### Screening of crystals that contain oxygen with respect to electronic permittivity

A crystal with an electronic permittivity of 5.512, within 0.100, was searched for among 12 crystals that contain oxygen. To this end, the electronic permittivity was computed with Quantum ESPRESSO, using LDA, for one candidate at a time. The structures used here were obtained from a preceding relaxation with PBE. The following table lists the candidates together with their minimum direct gap, taken from earlier calculations.

```json
[
  {"candidate": "BaTiO3", "structure": "cubic perovskite", "minimum direct gap (eV)": 1.83},
  {"candidate": "Y2O3", "structure": "P-3m1", "minimum direct gap (eV)": 4.29},
  {"candidate": "YAuO2", "structure": "P6_3/mmc", "minimum direct gap (eV)": 2.67},
  {"candidate": "RbBrO3", "structure": "R3m", "minimum direct gap (eV)": 3.93},
  {"candidate": "Al2O3", "structure": "R-3c", "minimum direct gap (eV)": 5.79},
  {"candidate": "SrTiO3", "structure": "cubic perovskite", "minimum direct gap (eV)": 2.13},
  {"candidate": "MgZnO2", "structure": "R-3m", "minimum direct gap (eV)": 2.71},
  {"candidate": "LiNbO2", "structure": "P6_3/mmc", "minimum direct gap (eV)": 1.60},
  {"candidate": "RbIO3", "structure": "R3m", "minimum direct gap (eV)": 2.74},
  {"candidate": "HfO2", "structure": "P4_2/nmc", "minimum direct gap (eV)": 4.66},
  {"candidate": "Li2PdO2", "structure": "Immm", "minimum direct gap (eV)": 1.61},
  {"candidate": "HfO2", "structure": "P4_2/mnm", "minimum direct gap (eV)": 3.80}
]
```

Among crystals that contain oxygen, a larger minimum direct gap has been found in earlier results to go mostly with a lower electronic permittivity, and the selection was guided accordingly.

Initially, HfO2 (P4_2/nmc) was calculated, and its electronic permittivity was found to be 5.016. As the value was too low, Y2O3 was taken next because of its smaller minimum direct gap of 4.29 eV. A value of 4.464 was obtained. The value for Y2O3 runs against the assumed trend and lies further from the target, which shows that more than the minimum direct gap is involved. Further candidates were considered. A crystal with a smaller minimum direct gap was required, since the result was too low. For RbBrO3, with 3.93 eV, the calculation yielded 2.749. With RbBrO3, the result departed from the target despite the rule of thumb, so the minimum direct gap is evidently not decisive on its own. The search was then continued. A crystal with a smaller minimum direct gap was required, since the result was too low. For Li2PdO2, with 1.61 eV, the calculation yielded 5.497. A value of 5.497 was found for Li2PdO2, which meets the target. The search thus required four runs.